We looked for a crystal among 11 crystals of space group R32 whose longitudinal speed of sound is 4.8 km/s, with a tolerance of 0.2 km/s. Each candidate was calculated in turn with MACE-MPA-0 in MACE. For each candidate, the volume per atom is known from previous calculations:

```
candidate  volume per atom (Å³)
LiCuOs2O6                  10.3
PbGeO3                     13.3
IrRu5                      14.0
ScAlO3                     10.3
ScCrO3                     11.1
Ca2SiCO6                   13.6
GaInS3                     20.7
Pd5Sn                      16.2
Ta2MoN3                    10.6
ZnSiO3                      9.2
AlIn3O6                    12.0
```

Earlier results for crystals of space group R32 show that those with a larger volume per atom mostly have a lower longitudinal speed of sound. We used this to guide which candidate to try. We started with IrRu5, which gives 7.0 km/s. The result is too high. GaInS3, with a volume per atom of 20.7 Å³, is a candidate with a larger volume per atom, and it gives 4.9 km/s. That is close enough, so this is the one.